# Crystals that contain germanium: search by volume per atom

Among 9 crystals that contain germanium, we look for a volume per atom of 12.91 Å³, within 0.90 Å³. One candidate at a time, PW91 calculations in SIESTA 5.4.2 give the volume per atom. For each candidate we already know the mean atomic mass, as listed below.

```
candidate           mean atomic mass (u)
Zr2SiGe3 (Cm)                         71
Ti2Pt2SiGe (P-4m2)                    98
Si5GeN8 (I-4)                         23
Zr2Si3GeN8 (Pm)                       32
Pd2SiGe (Pmn2_1)                      78
Ge2SnC (P-6m2)                        69
Ni2Ge (P6_3/mmc)                      63
Ba4GeTe4Se (R3m)                     121
Sr4GeTe4Se (R3m)                     101
```

For crystals that contain germanium, earlier results link a higher mean atomic mass to a larger volume per atom in most cases, and we pick candidates accordingly.

First comes Si5GeN8, with a result of 10.17 Å³.

Too low, so we pick Zr2Si3GeN8, with a higher mean atomic mass of 32 u, and get 12.86 Å³.

This crystal meets the target of 12.91 Å³, so the search ends after two runs.